**A target effective hole mass among crystals of three elements**

For 9 crystals of three elements, the question is which one has an effective hole mass of 0.490 mₑ, give or take 0.050 mₑ. The effective hole mass of each candidate is calculated in turn with PBEsol in VASP 6.6.1. All structures were first relaxed with PBE, and these relaxed structures were used here. From earlier calculations, the candidates have the following values of the minimum direct gap.

\begin{tabular}{lrr}
\hline
candidate & structure & minimum direct gap (eV) \\
\hline
Sc4Ti3O12 & R-3 & 2.6 \\
ZrHf3O8 & Cmmm & 3.6 \\
Na3AuI4 & R-3m & 1.3 \\
Mg3Cd5O8 & Pm & 0.5 \\
Na3NbSe4 & I-43m & 1.2 \\
YNbO4 & P2\_1/c & 2.1 \\
KAg3O2 & P-3m1 & 1.4 \\
HfCd2O4 & Pbam & 1.3 \\
Na3AsS4 & P-42\_1c & 1.4 \\
\hline
\end{tabular}

Within crystals of three elements, earlier results point to a larger effective hole mass for those with a larger minimum direct gap, in most cases. This serves as a guide in the search. A first calculation for HfCd2O4 yields an effective hole mass of 1.103 mₑ. Too high. The search turns to Na3NbSe4, whose minimum direct gap of 1.2 eV is smaller, and finds 0.652 mₑ. With the result too high, Mg3Cd5O8 follows, having a smaller minimum direct gap of 0.5 eV. It gives 0.458 mₑ. For Mg3Cd5O8, the result of 0.458 mₑ meets the target. In total, three runs were needed.